You wanted to know what thickness of a hydrogen-capped film with (110) faces brings the ionisation energy of SiGe (zinc blende) to 4.64 eV, give or take 0.02 eV. I ran revTPSS calculations in VASP to find out. The crystal structures themselves come from an earlier relaxation with PBEsol. Bear in mind that the only settings available for runs are 3.9, 5.9, 7.8 and 9.8 Å.

The first run, at 5.9 Å, gave 4.78 eV. Since the result is above the target and one run says nothing about the direction, I ran a second calculation at 9.8 Å, which came to 4.59 eV. As the target is bracketed by the runs at 5.9 Å and 9.8 Å, I chose a point in between, 7.8 Å, which gave 4.65 eV. That falls within the tolerance, so no further runs were needed.